## Finding the pressure that gives Mn2CoNi (Pmmm) a target maximum atomic spin moment

The goal is the pressure that brings the maximum atomic spin moment of Mn2CoNi (Pmmm) to 1.99 μB, within 0.02 μB. We calculate with rVV10 in VASP. All structures use geometries that PBE relaxed beforehand. Runs exist only at the following settings: 0, 4, 8 and 12 GPa.

The search begins at 0 GPa, which gives 2.33 μB. A value that is too high at the outermost setting leaves only one direction open. The search therefore tries 8 GPa next and obtains 2.09 μB.

A straight line through the two latest runs hits the target at roughly 11.3 GPa. At 12 GPa, the nearest available setting, the result is 1.99 μB. This lies within the tolerance, so the search stops.